AlN (wurtzite): biaxial strain in the (0001) plane required for a given volume per atom

Task: find the biaxial strain in the (0001) plane that brings the volume per atom of AlN (wurtzite) to 9.92 Å³ (tolerance 0.02 Å³). Method: LDA, program: GPAW 26.7.0. Runs can be carried out at -2.4, -1.6, -0.8 and 0 % and at no other setting.

Starting at 0 % gives 10.27 Å³. The current result is too high. It is known that stretching a crystal usually gives it more volume. The search therefore moves to −1.6 %, which yields 10.04 Å³. Fitting a straight line to the last two runs gives roughly −2.43 %. The closest setting is −2.4 %, where the value is 9.92 Å³. The deviation from the target 9.92 Å³ is within the tolerance. The search ends here.